Setting the volume per atom of Nb4N3 (I4/mmm) by biaxial strain in the (100) plane

Which biaxial strain in the (100) plane gives Nb4N3 (I4/mmm) a volume per atom of 12.591 Å³? A deviation of up to 0.030 Å³ is accepted. The volume per atom is calculated with PET-OMat-S in UPET. Calculations can be done for 0, +1, +2 and +3 % and for no other setting.

A first calculation at +1 % gives 12.398 Å³.
So far the result is too low. We know that stretching a crystal usually gives it more volume. That points to +3 %, which gives 12.782 Å³.
Assuming a straight line through the last two runs, the target falls at about +2.0 %. The nearest setting, +2 %, gives 12.592 Å³.
This is within the tolerance. The search ends.

All runs described above appear below, in order.

```json
[
  {"strain (%)": 1, "volume per atom (Å³)": 12.398},
  {"strain (%)": 3, "volume per atom (Å³)": 12.782},
  {"strain (%)": 2, "volume per atom (Å³)": 12.592}
]
```